The aim was a volume per atom of 18.5 Å³ for Ga5In3C6 (Pm), within 0.2 Å³, by adjusting the share of Ga replaced by Tl. All runs were r2SCAN calculations in VASP. Bear in mind that the only settings available for runs are 0, 20, 60, 80 and 100 %.

Starting at 20 %, I obtained 15.5 Å³.

This falls short of the target. With only one point it is unclear in which direction to move, so the next run was at 0 %, which gave 14.5 Å³.

A straight line through the last two runs reaches the target at about 80 %. The nearest available setting is 80 %, which gave 17.8 Å³.

Fitting a straight line to the last two runs points to about 97 %. The run at 100 %, as close to that as the settings allow, gave 18.5 Å³.

That falls within the tolerance, so no further runs were needed.